The question addressed was which of 12 crystals that contain lanthanum attains a formation energy of -0.62 eV/atom, within 0.03 eV/atom. The formation energy was calculated successively for single candidates, using AM05 with VASP. The table below gives the mean nearest-neighbour distance of each candidate, as obtained in earlier calculations.

```
candidate    structure  mean nearest-neighbour distance (Å)
LaIrSi3           I4mm                                2.522
LaGaGe          I4_1md                                2.700
LaGa3Pt           I4mm                                2.616
LaNi2P2         I4/mmm                                2.436
LaIrGe          I4_1md                                2.659
LiLaCu2P2        P-3m1                                2.492
LaAg2           P6/mmm                                2.935
LaPbP            P-6m2                                2.965
LaAlGe          I4_1md                                2.730
ThLaAg4         P6/mmm                                2.941
Li2LaYCu4P4      P-3m1                                2.463
LaIn2             Imma                                3.066
```

Among crystals that contain lanthanum, a larger mean nearest-neighbour distance has mostly been found together with a higher formation energy in earlier results. The choice of the next candidate is guided by this.

The first candidate was Li2LaYCu4P4, for which a formation energy of -0.84 eV/atom was obtained. Since the last result was too low, a candidate with a larger mean nearest-neighbour distance was taken. For LaIrGe (2.659 Å), -0.80 eV/atom was obtained. A result below the target was obtained, so LaAlGe was selected, having a larger mean nearest-neighbour distance of 2.730 Å. The calculation gave -0.72 eV/atom. The value falls short of the target. Accordingly, ThLaAg4, whose mean nearest-neighbour distance is larger at 2.941 Å, was calculated next and yielded -0.20 eV/atom. Since the last result was too high, a candidate with a smaller mean nearest-neighbour distance was taken. For LaAg2 (2.935 Å), -0.26 eV/atom was obtained. The search was stopped after five runs. As follows from the results collected and the rule applied, the wanted crystal should have a mean nearest-neighbour distance between 2.730 Å and 2.935 Å. No candidate in this interval remains to be tried. Of the values obtained, -0.72 eV/atom for LaAlGe came closest to -0.62 eV/atom.